# Which of the crystals with the half-Heusler structure has the maximum zone-centre phonon frequency without LO shift we want

Here we have 10 crystals with the half-Heusler structure, and we want the one whose maximum zone-centre phonon frequency without LO shift is 264.28 cm⁻¹, give or take 6.00 cm⁻¹. The maximum zone-centre phonon frequency without LO shift of each candidate gets calculated with SevenNet-0 in SevenNet, one after the other. Here is the bulk modulus for every candidate, taken from earlier calculations:

| candidate | bulk modulus (GPa) |
|---|---|
| HfCoSi | 167.1 |
| KInRh | 41.5 |
| KInPd | 31.3 |
| PdPtSi | 179.6 |
| NiGeAs | 114.2 |
| MnNiAs | 88.7 |
| CoSiGe | 138.3 |
| VNiSi | 171.0 |
| TiRhAs | 147.0 |
| MgHgBi | 44.9 |

Going by earlier results for crystals with the half-Heusler structure, those whose bulk modulus is higher mostly have a maximum zone-centre phonon frequency without LO shift that is higher. That steers the next pick.

1. First up is VNiSi, at 325.03 cm⁻¹.
2. That is too high, so a crystal with a lower bulk modulus comes next: NiGeAs, with a bulk modulus of 114.2 GPa. It gives 169.17 cm⁻¹.
3. A straight line through the last two results puts the target at a bulk modulus of about 148.9 GPa. Of the candidates left, TiRhAs is nearest, at 147.0 GPa, and gives 198.02 cm⁻¹.
4. Below the target. Next is HfCoSi, whose bulk modulus is higher at 167.1 GPa, giving 269.42 cm⁻¹.

Here we have it: this crystal is the one we wanted.